Finding a match for a specified Fermi velocity among crystals of space group P-3m1 that contain carbon

To find a crystal among 8 crystals of space group P-3m1 that contain carbon whose Fermi velocity equals 2.089 ×10⁵ m/s within 0.100 ×10⁵ m/s, we calculated the Fermi velocity candidate by candidate using PBE in Elk 10.4.9. Structural relaxation had been carried out separately with PBEsol before the properties were computed. Each candidate's mean atomic mass was known beforehand and is given in the table below.

| candidate | mean atomic mass (u) |
|---|---|
| HfMoC2 | 74.62 |
| HfNbC2 | 73.85 |
| TiMoC2 | 41.96 |
| VMoC2 | 42.73 |
| TiNbC2 | 41.20 |
| Sc2C | 33.97 |
| ZrNbC2 | 52.04 |
| V2C | 37.96 |

Since earlier results for crystals of space group P-3m1 that contain carbon show that a higher Fermi velocity is mostly found where the mean atomic mass is higher, the search was directed accordingly. We began with HfNbC2, for which the calculation yields 5.298 ×10⁵ m/s. The value exceeds the target, and we therefore selected V2C, whose mean atomic mass of 37.96 u is lower. Its calculation gives 2.173 ×10⁵ m/s. This crystal is therefore the one sought, and the search ended after two runs.